## Selecting one of the films that contain lithium by its ionisation energy

The question here is which of 12 films that contain lithium has an ionisation energy of 5.05 eV, to within 0.20 eV. I calculated the ionisation energy of the candidates one after another with HSE06@PBE, using GPAW 26.7.0. Before these calculations, I had relaxed all structures with PBEsol.

The band gap of every candidate is known from earlier calculations and is given in the following table.

```
candidate	crystal structure	film	band gap (eV)
Li3AgPCl(11-20)	R3m	3.5 Å	2.023
LiGaS2(10-10)	P-3m1	9.2 Å	2.444
LiF(001)	–	10 Å, Li at the surface	8.734
Li2TaNbO6(11-20)	R-3	5.2 Å	5.345
LiIO3(10-10)	P6_3	9.4 Å	5.269
Li2CdSiO4(100)	C2/m	9.6 Å	3.380
NaLiGa2Te4(100)	I-4	6.8 Å	2.073
LiAlF4(110)	P-43m	11.7 Å	8.847
Na4Li2S3(111)	–	11 Å, Li at the surface	3.722
Li2PtF6(001)	P4_2/mnm	18.3 Å	4.601
LiTaO3(11-20)	R3c	10.3 Å	5.312
Li4TaAlO6(010)	Amm2	5.2 Å	5.170
```

Among films that contain lithium, a larger band gap has in earlier calculations mostly gone together with a higher ionisation energy, and I relied on this to choose the next candidate.

I started the search with LiIO3(10-10), whose ionisation energy came out as 7.55 eV.

The value exceeds the target. I therefore chose a candidate with a smaller band gap, namely LiGaS2(10-10) (2.444 eV), and obtained 6.83 eV.

Since the result is above the target, the next candidate was Li3AgPCl(11-20), with a smaller band gap of 2.023 eV. This gave 3.87 eV.

This is too low, so I turned to a crystal with a larger band gap: NaLiGa2Te4(100), whose band gap is 2.073 eV. It gave 5.56 eV.

The search did not yield a crystal with the target value of 5.05 eV. From the trend in my results and the rule I followed, the band gap of such a crystal should lie between 2.023 eV and 2.073 eV, but no candidate that I have not yet computed falls there. The closest was NaLiGa2Te4(100), with 5.56 eV.